### Selecting from films with (010) faces that contain cobalt by density of states near the Fermi level

Among 9 films with (010) faces that contain cobalt, which has a density of states near the Fermi level of 0.87 states/eV per atom, within 0.04 states/eV per atom? We calculate the density of states near the Fermi level for one candidate after another with PBEsol in Quantum ESPRESSO 7.5. Values of mean nearest-neighbour distance for the candidates, known from earlier calculations, are given in the table.

| candidate | crystal structure | film | mean nearest-neighbour distance (Å) |
|---|---|---|---|
| CoNi2IrSi4(010) | – | 12 Å, Ir at the surface | 2.268 |
| CoNiGe2(010) | Pmc2_1 | 11.7 Å | 2.300 |
| V2CoSe4(010) | C2/m | 5.0 Å | 2.324 |
| FeCo2Ru(010) | – | 8 Å, Ru at the surface | 2.400 |
| CoNi2RuSi4(010) | – | 12 Å, Ru at the surface | 2.262 |
| FeCo(010) | Cmme | 7.9 Å | 2.378 |
| CoNiPt(010) | Imm2 | 8.9 Å | 2.487 |
| CoPt2Ir(010) | – | 8 Å, Co at the surface | 2.554 |
| VCo2NiSi2(010) | P2_1/m | 5.3 Å | 2.283 |

For films with (010) faces that contain cobalt, earlier results indicate that the density of states near the Fermi level is mostly higher where the mean nearest-neighbour distance is larger. The choice of candidates follows this trend. Start with FeCo2Ru(010). The result is 1.28 states/eV per atom. The value exceeds the target, so the choice moves to a smaller mean nearest-neighbour distance. VCo2NiSi2(010) (2.283 Å) gives 1.00 states/eV per atom. This result is too high. A crystal with a smaller mean nearest-neighbour distance is tried next. That is CoNi2RuSi4(010), with a mean nearest-neighbour distance of 2.262 Å. It gives 0.38 states/eV per atom. The line through the two most recent results reaches the target near a mean nearest-neighbour distance of 2.279 Å. We take CoNi2IrSi4(010) (2.268 Å) and obtain 0.43 states/eV per atom. The search for a crystal with 0.87 states/eV per atom ends without a match. The rule and the results so far place the required mean nearest-neighbour distance between 2.268 Å and 2.283 Å. No untried candidate has mean nearest-neighbour distance in this range. The closest of the computed values was that of VCo2NiSi2(010), namely 1.00 states/eV per atom.